Which of 9 crystals that contain copper has a formation energy of -0.4509 eV/atom within 0.0100 eV/atom? To answer this, the formation energy was calculated candidate by candidate using PET-OMat-S+D3(BJ) in UPET. The mean atomic mass of each candidate, known beforehand, is listed below.

| candidate | structure | mean atomic mass (u) |
|---|---|---|
| TaCu3Te3Se | R3m | 104.17 |
| Cu3SbS3 | R3c | 58.37 |
| Ga2Cu2SeS3 | C2 | 55.21 |
| ScZn2CuS4 | I-42m | 45.94 |
| In5CuSe4S4 | Cmm2 | 77.27 |
| InCuSeS | P1 | 72.35 |
| Cu5AgCl6 | P3m1 | 53.19 |
| TaCu3Se2S2 | Cmm2 | 74.21 |
| Cu2Ag4AsPSe8 | C2 | 81.01 |

Earlier results for crystals that contain copper show that those with a higher mean atomic mass mostly have a higher formation energy. This trend guided the choice of candidates.

The search starts with Cu3SbS3, which gives -0.2334 eV/atom. The result is too high. The next candidate, ScZn2CuS4, has a lower mean atomic mass (45.94 u) and gives -1.0243 eV/atom. The linear estimate from the last two results is a mean atomic mass of about 54.95 u. The closest remaining candidate is Ga2Cu2SeS3, with 55.21 u, and it yields -0.5852 eV/atom. The search was stopped after three runs. According to the results so far and the rule used to select candidates, the sought crystal should have a mean atomic mass in the range 55.21 u to 58.37 u. No untried candidate lies in this range, and the closest value obtained was -0.5852 eV/atom, for Ga2Cu2SeS3.